For Co6WMo (P-6m2), the strain along [0001] under uniaxial stress is varied until the volume per atom reaches 11.40 Å³ within 0.01 Å³, with each run calculated by PBE in VASP. The choice is limited to -2, -1, 0, +1 and +2 %, because runs were possible only at these settings.

At 0 %, the first calculation gives 11.52 Å³. Up to this point the value was too high. It is known that stretching a crystal usually gives it more volume, so the search moved to −1 % and obtained 11.46 Å³. From a straight line through the last two runs, the target should be reached near −2.0 %. The run at −2 %, the nearest available setting, gives 11.40 Å³. This is within the tolerance, so the search ended after three runs.